## Finding a wanted density among crystals of space group P4/mmm

We search 10 crystals of space group P4/mmm for one with a density of 12.4 g/cm³ to within 0.3 g/cm³, running PBEsol calculations in VASP 6.6.1 one candidate at a time.

We already have the mean atomic mass for all candidates, as listed below.

```
candidate  mean atomic mass (u)
Mn6InSnC2                 58.72
CoPtSn4                  121.48
KLaSn2Te6                118.10
Al2CoNi                   42.90
MgZn3O4                   35.56
Rb2Hf2O5                  67.55
Ti4Au3Ir                 121.82
ZnGa2GeO6                 37.34
Ta2NbMo3                 123.78
BiClF2                    70.61
```

Among crystals of space group P4/mmm, a higher mean atomic mass has mostly gone with a higher density in earlier results, which helps us decide what to try.

The first candidate is KLaSn2Te6, with a density of 5.4 g/cm³.

We need to go up, so we try a higher mean atomic mass: Ta2NbMo3 at 123.78 u, which gives 12.6 g/cm³.

With this result within the tolerance, we have found our crystal after two runs in total.